**Locating a wanted elastic constant C12 among crystals of space group P-43m**

The search covers 12 crystals of space group P-43m and seeks an elastic constant C12 of 57 GPa, within 2 GPa, using LDA in CP2K 2026.2 for one candidate after another. The table below lists the volume per atom for each candidate, taken from earlier calculations.

| candidate | volume per atom (Å³) |
|---|---|
| In4Sb3P | 31.4 |
| GaAl3As4 | 22.3 |
| Al3GaSb4 | 28.2 |
| Cd3HgS4 | 24.5 |
| SiSn7 | 31.1 |
| Ge5C3 | 13.7 |
| B4P3N | 9.8 |
| Ga4P3N | 17.3 |
| In3BN4 | 12.2 |
| Si7Sn | 21.0 |
| GaB3P4 | 13.3 |
| In4SbAs3 | 29.1 |

The search relies on a trend from earlier results for crystals of space group P-43m: where the volume per atom is larger, the elastic constant C12 is mostly lower.

Ge5C3 comes first and gives 89 GPa. Since the value lies above the target, the search picks GaAl3As4, whose volume per atom of 22.3 Å³ is larger. It gives 54 GPa. A straight line through the last two results reaches the target at a volume per atom near 21.6 Å³. Nearest among those left is Si7Sn (21.0 Å³), with a result of 58 GPa. This crystal is the one the search looks for, so the search stops here.